The search covers 11 films with (001) faces, of which one with an electron affinity of 3.75 eV, to within 0.10 eV, is required. Each candidate is calculated individually with PBEsol in VASP. The band gap of each candidate is known from earlier calculations and is listed below.

```
candidate,crystal structure,film,band gap (eV)
BeO(001),P4_2/mnm,6.7 Å,5.3
LiNbO3(001),C2/c,4.9 Å,2.9
Ti2GeO6(001),C2,17.8 Å,3.4
LiInO2(001),I4_1/amd,4.6 Å,0.7
Sb3N5(001),Cmcm,15.6 Å,0.2
SiGe(001),C2/c,"13.9 Å, H-capped",0.9
AlGaCu2O4(001),Pnnm,5.8 Å,1.2
Li4HN(001),I4_1/a,9.8 Å,1.0
ZnF2(001),rutile,4.7 Å,3.8
LiAlO2(001),P4_12_12,11.0 Å,3.8
NaSb(001),P2_1/c,11.0 Å,0.8
```

Previous results for films with (001) faces indicate that the electron affinity is mostly smaller where the band gap is larger. This relation informs the selection.

The first calculation, for LiNbO3(001), gives an electron affinity of 3.41 eV.

Being too low, this value points to a crystal with a smaller band gap. AlGaCu2O4(001), with 1.2 eV, is calculated next and gives 3.75 eV.

Accordingly, this is the crystal that was looked for, and no further candidates need be examined.